Which of 10 crystals that contain aluminium has an effective hole mass of 0.430 mₑ, within 0.060 mₑ? We calculate the effective hole mass for one candidate at a time, with LAK in VASP. All structures are first relaxed with PBEsol. Only then do we compute the values.

We already know the band gap of every candidate from earlier calculations. Here they are.

| candidate | band gap (eV) |
|---|---|
| Sc2AlGaN4 (P3m1) | 3.6 |
| YAl4InN6 (P3m1) | 2.3 |
| Al2GeSnO6 (R3) | 1.9 |
| Sc5Al2N7 (C2/m) | 1.0 |
| Y6ScAlN8 (P2/m) | 0.8 |
| Sc2AlIn2N5 (R3m) | 1.7 |
| YAl2InN4 (R3m) | 1.9 |
| Al6SbAsP4 (Pm) | 1.2 |
| Al3Sb2P (I-4m2) | 1.4 |
| AlIn4P5 (R3m) | 2.0 |

The choice follows a trend from earlier results for crystals that contain aluminium: a larger band gap mostly comes with a larger effective hole mass.

1. First we calculate Al2GeSnO6. We get 1.676 mₑ.
2. Too high. Sc5Al2N7 has a smaller band gap, 1.0 eV. Its result is 0.421 mₑ.

This crystal fits the target of 0.430 mₑ. We end the search here.